Target: density of LiScCoH5 (P4/nmm) at 2.839 g/cm³ ± 0.010 g/cm³. Variable: biaxial strain in the (001) plane. Method PET-OMat-S, program UPET. Runs are available only at -3, -1.5, 0, +1.5 and +3 %.

First run at 0 % gives 2.904 g/cm³. The result is too high, and stretching a crystal usually lowers its density. That points to +1.5 %, which was run next and gives 2.846 g/cm³. That meets the tolerance. No further runs needed.